Which of 14 crystals that contain hafnium reaches a Debye temperature of 464 K, within 20 K? Candidates are calculated one after another with PBEsol in Quantum ESPRESSO 7.5. Each candidate's mean atomic mass is known in advance:

| candidate | structure | mean atomic mass (u) |
|---|---|---|
| HfSnC2 | P-4m2 | 80.31 |
| YHf2B6 | R-3m | 56.75 |
| HfZnCu2 | Heusler | 92.74 |
| HfAlB4 | Pmmm | 41.45 |
| HfNi2Sn | Heusler | 103.65 |
| SrHfSe3 | cubic perovskite | 100.60 |
| HfAlCu2 | Heusler | 83.14 |
| HfNbN2 | P4/mmm | 74.85 |
| HfTi3Ni4Si4 | P-43m | 55.77 |
| HfIrSb | half-Heusler | 164.16 |
| HfPN3 | Amm2 | 50.30 |
| ZrHfSiGeO8 | I-4 | 41.54 |
| HfSiS | P4/nmm | 79.55 |
| HfTiCN | P4/mmm | 63.09 |

The choice is guided by earlier results for crystals that contain hafnium: where the mean atomic mass is higher, the Debye temperature is mostly lower.

1. Candidate one, HfAlB4, yields 696 K.
2. The result is above target. Next is HfAlCu2, with a higher mean atomic mass of 83.14 u, giving 330 K.
3. A straight-line estimate gives a mean atomic mass of about 67.88 u. Of the remaining candidates, HfTiCN at 63.09 u is nearest. Result: 680 K.
4. The last two results, joined by a straight line, point to a mean atomic mass of about 75.46 u. Next is HfNbN2 (74.85 u): 565 K.
5. Estimating linearly, the target corresponds to a mean atomic mass of about 85.18 u. HfSnC2, at 80.31 u, is run next and gives 320 K.
6. The value is too low. HfSiS, whose mean atomic mass is lower at 79.55 u, gives 462 K.

With this result inside the tolerance, this crystal is the answer. The search ends.